The search concerns 10 films with (11-20) faces. The aim is to find one with an ionisation energy of 3.9 eV ± 0.1 eV, calculating the candidates one at a time with vdW-DF-C09 in SIESTA 5.4.2. The structures used here are those obtained by relaxation with PBE. The table lists the band gap of each candidate, taken from earlier calculations.

\begin{tabular}{lrrr}
\hline
candidate & crystal structure & film & band gap (eV) \\
\hline
CrAuO2(11-20) & R-3m & 9.1 Å & 0.199 \\
Li4CuAgSb2(11-20) & R3m & 11.5 Å & 0.160 \\
Al2AsP(11-20) & P3m1 & 11.9 Å & 1.624 \\
AlInSbAs(11-20) & P3m1 & 6.6 Å & 0.776 \\
MgZnCdO3(11-20) & P3m1 & 6.7 Å & 1.362 \\
GeSnTeSe(11-20) & R3m & 6.4 Å & 0.640 \\
TiSiC2(11-20) & P3m1 & 8.0 Å & 0.665 \\
AlWN2(11-20) & P3m1 & 6.0 Å & 0.338 \\
ScGaN2(11-20) & P3m1 & 10.2 Å & 1.882 \\
Al2Ga3As5(11-20) & R3m & 8.1 Å & 1.147 \\
\hline
\end{tabular}

The choice is guided by earlier results for films with (11-20) faces. In these, a larger band gap mostly accompanies a higher ionisation energy.

The search starts with Al2Ga3As5(11-20), which gives 5.1 eV. The result exceeds the target. The next candidate should have a smaller band gap, and Li4CuAgSb2(11-20), at 0.160 eV, is chosen. It yields 3.5 eV. Joining the last two results by a straight line gives a band gap of about 0.407 eV for the target. AlWN2(11-20), whose band gap is 0.338 eV, is the nearest remaining choice and gives 3.9 eV. This crystal fulfils the condition. The search ends after three runs.